**Band gap across crystals that contain sulfur: locating a target value**

Which of 10 crystals that contain sulfur reaches a band gap of 1.3 eV, to within 0.1 eV? Candidates are calculated in turn with HSE06@PBE in GPAW 26.7.0. All structures were first relaxed with PBE+D3(BJ) and then used for these calculations.

Known values of mean atomic mass for the candidates are as follows.

```
candidate         mean atomic mass (u)
CdSnS2 (Cm)                         74
Al2GaSe2S (Cm)                      52
LiS2ClO2 (Imm2)                     23
Zr3HfS8 (P-3m1)                     59
Ga4Te2SeS (Pm)                      81
W3MoSe4S4 (P3m1)                    91
Hf2Se3S (C2/m)                     104
ZrHfSe3S (Pm)                       90
HfSeS (P2_1/m)                      97
WMo2S6 (Cm)                         63
```

The choice is guided by earlier results for crystals that contain sulfur: in these, a higher mean atomic mass mostly comes with a smaller band gap.

First, Ga4Te2SeS is calculated, giving a band gap of 1.0 eV. The value is too low, which points to a lower mean atomic mass. The next candidate, CdSnS2 at 74 u, gives 0.7 eV. With CdSnS2, the result moved the wrong way, a sign that the mean atomic mass does not determine everything. The search proceeds nonetheless. With the result below the target, the search moves to a lower mean atomic mass and takes Al2GaSe2S (52 u), which gives 1.9 eV. The last two results, taken along a straight line, suggest a mean atomic mass of roughly 63 u. Among the candidates left, WMo2S6 with 63 u is the closest match and gives 1.3 eV. This is the crystal sought, and the search ends.